The question is which of 10 point defects in crystals that contain gallium has a substitution energy of 1.15 eV, within 0.20 eV. I calculated candidates one at a time using PBEsol in VASP.

I collected the change in volume per atom of the candidates from earlier calculations in this table:

| candidate | crystal structure | defect | change in volume (%) |
|---|---|---|---|
| AlGa2P3 | P3m1 | Zn-doped, cell of 24 atoms | -0.35 |
| AlGa3In2Sb6 | P3m1 | S-doped, cell of 36 atoms | -0.85 |
| InGaZnO4 | R3m | Hg-doped, cell of 28 atoms | 3.53 |
| Al4GaP5 | I-4 | Se-doped, cell of 30 atoms | 0.35 |
| Al3Ga3In2N8 | Pm | Ge-doped, cell of 32 atoms | 1.25 |
| GaPbBO4 | Pnma | Si-doped, cell of 28 atoms | -5.24 |
| Ga2InP3 | P3m1 | Si-doped, cell of 24 atoms | -0.23 |
| GaInTe2 | R-3m | Pd-doped, cell of 28 atoms | -2.88 |
| GaIn2P3 | I-4m2 | Mg-doped, −1% biaxial strain in the (001) plane, cell of 30 atoms | 0.53 |
| Al3Ga3PN5 | P3m1 | Mg-doped, cell of 36 atoms | 0.67 |

I chose the next candidate using a trend from earlier results for point defects in crystals that contain gallium: where the change in volume per atom is larger, the substitution energy is mostly higher as well.

For Ge-doped Al3Ga3In2N8, the first one I calculated, the substitution energy is 3.51 eV.

Above the target, so I went to a smaller change in volume per atom. S-doped AlGa3In2Sb6 (-0.85 %) gives -0.20 eV.

By a straight line through the two latest results, the target lies near a change in volume per atom of -0.09 %. So next is Si-doped Ga2InP3, at -0.23 %: 1.18 eV.

This crystal is the match, and the search is finished after three runs.